**Finding a crystal with a given band gap among crystals that contain gallium**

Which of 11 crystals that contain gallium has a band gap of 1.468 eV, within 0.100 eV? I calculate the band gap with RPBE in GPAW 26.7.0, one candidate at a time. The geometries come from a prior relaxation carried out with PBEsol. Below, each candidate is listed with its mean atomic mass, which I already have.

| candidate | structure | mean atomic mass (u) |
|---|---|---|
| GaBSbN | R3m | 54.1 |
| Ga2B3P5 | Imm2 | 32.7 |
| AlGa2N3 | P6_3mc | 34.7 |
| Ga3InAs4 | P-4m2 | 78.0 |
| Al5Ga2InSb2As6 | Pm | 67.6 |
| Mn3Ga2Co6Sn | P-3m1 | 64.7 |
| GaAu4Pb | R3 | 177.5 |
| Al3GaIn4P8 | P3m1 | 53.6 |
| Sc2Al3GaN6 | C2/m | 27.1 |
| ScAl2Ga3N6 | P31m | 32.7 |
| AlGa3SbAs2P | Pm | 67.3 |

For crystals that contain gallium, earlier results link a higher mean atomic mass to a lower value of band gap in most cases. I pick candidates with this in mind.

The search begins with AlGa2N3. Its band gap is 2.661 eV.

The result is above the target. Next is Al5Ga2InSb2As6, with a higher mean atomic mass of 67.6 u, which gives 0.729 eV.

Linear estimate from the last two runs: a mean atomic mass of about 55.0 u. Of those left, GaBSbN (54.1 u) is nearest and gives 0.000 eV.

With GaBSbN the result went the wrong way, which shows that the mean atomic mass is not the only factor. I carry on. To raise the value toward the target, a crystal with a lower mean atomic mass is chosen next: Al3GaIn4P8, at 53.6 u, which gives 1.468 eV.

This is the crystal I was looking for, so the search ends here.